## Finding the pressure that gives NaScO2 (I4_1/amd) its target lattice parameter a

The question for NaScO2 (I4_1/amd) is at which pressure its lattice parameter a reaches 4.403 Å, within 0.003 Å. We answer it with SevenNet-l3i5 calculations in SevenNet. For this study, runs are limited to 0, 1.5, 3, 4.5 and 6 GPa, with nothing in between.

Starting point: 3 GPa, which gives 4.411 Å.

So far the result is too high. We know that pressure usually shortens the lattice parameters, so that points to 4.5 GPa as the next setting. It gives 4.398 Å. Between 3 GPa and 4.5 GPa the result crosses 4.403 Å, but there is no setting in between, and neither end is close enough. We report 4.5 GPa, which gives 4.398 Å. A linear estimate places the target near 3.9 GPa.